The aim is to find the share of Te replaced by S that brings the longitudinal speed of sound of ZnTe (zinc blende) to 5.4 km/s, with a tolerance of 0.1 km/s. Runs were done with PET-OMAD-S in UPET 0.3.1. It should be kept in mind that calculations are possible at 0, 25, 50, 75 and 100 % and at no other settings.

At 75 %, a value of 4.7 km/s is obtained. As the result is too low and the direction is not yet clear from one point, 50 % was tried as well. This gives 4.4 km/s.

Since the last step went the wrong way, 100 % was used next and gives 5.3 km/s. With this, the tolerance is satisfied and the search was stopped.